Pressure required for a target density in YGaIn2N4 (Pm)

The question addressed is at which pressure the density of YGaIn2N4 (Pm) comes to 6.38 g/cm³, within 0.01 g/cm³. It is answered with r2SCAN calculations in VASP 6.6.1. The available settings are limited to 0, 1.5, 3 and 6 GPa.

A first run is made at 0 GPa and gives 6.13 g/cm³. Because pressure raises the density, and the value so far is too low, the search was moved to 1.5 GPa. A value of 6.19 g/cm³ was found. A straight line through the last two runs reaches the target at about 6.2 GPa. The nearest available setting, 6 GPa, gives 6.38 g/cm³. With this, 6.38 g/cm³ is reached within the tolerance, and no further setting is tried.

All runs are reported below in the sequence in which they were performed.

\begin{tabular}{lr}
\hline
pressure (GPa) & density (g/cm³) \\
\hline
0 & 6.13 \\
1.5 & 6.19 \\
6 & 6.38 \\
\hline
\end{tabular}